## How the biaxial strain in its plane must be set to reach the wanted film height in TiTeS (single layer)

Problem: at which biaxial strain in its plane does the film height of TiTeS (single layer) reach 3.082 Å, to within 0.005 Å? This is answered by calculations with PET-OMAD-S in UPET. Only 0, +1, +2 and +3 % may be used as settings for the runs.

A first calculation at 0 % yields 3.148 Å. The first run, at the outermost setting, gave a value that is too high. With that, the search can only move in one direction. Next comes +1 %, with a result of 3.118 Å. A straight line through the last two runs reaches the target at about +2.2 %. The nearest available setting is +2 %, which gives 3.085 Å. The result agrees with the target of 3.082 Å within the tolerance, so no further runs are needed.